**Screening crystals that contain bromine by minimum direct gap**

This report follows a search among 8 crystals that contain bromine. The target is a minimum direct gap of 3.84 eV within 0.08 eV, and we calculate each candidate with LDA in Elk. Before these calculations, r2SCAN+D3(BJ) relaxes all crystal structures. We already know the mean atomic mass of all candidates, as the following table shows.

```
candidate  structure  mean atomic mass (u)
HgBr2         Cmc2_1                   120
HBr           Cmc2_1                    40
HBr             I4mm                    40
HgBr          I4/mmm                   140
SnBr4          P-43m                    88
SnPbBr6         P312                   101
ZrPbBr6         P312                    97
ZrBr4           P2/c                    82
```

The search relies on earlier results for crystals that contain bromine, in which a higher mean atomic mass mostly comes with a smaller minimum direct gap.

The first candidate is HgBr2, and its minimum direct gap comes out at 2.07 eV.

The last value lies below the target, so the next candidate needs a lower mean atomic mass. We choose HBr (I4mm) (40 u), which gives 3.81 eV.

With this result the crystal matches 3.84 eV, and the search stops after two runs.